## Locating the pressure at which Ca3SbN (Pm-3m) attains a target minimum direct gap

For Ca3SbN (Pm-3m), the pressure required for a minimum direct gap of 1.535 eV within 0.010 eV is located by successive GLLB-SC runs in GPAW. All structures had been relaxed with PBEsol prior to these calculations. Calculations are available only at the following settings: 0, 1.5, 3 and 4.5 GPa.

An initial run at 3 GPa gives 1.495 eV. The result is below the target. A single run does not indicate the direction, so 4.5 GPa is tested next, giving 1.432 eV. The linear estimate is 2.0 GPa. The nearest setting, 1.5 GPa, is calculated next and gives 1.560 eV. The search ends without a match. Adjacent settings 1.5 GPa and 3 GPa bracket the target of 1.535 eV, yet both results fall outside the tolerance. The nearest result is 1.560 eV, from 1.5 GPa, and a straight line between the two reaches the target near 2.1 GPa.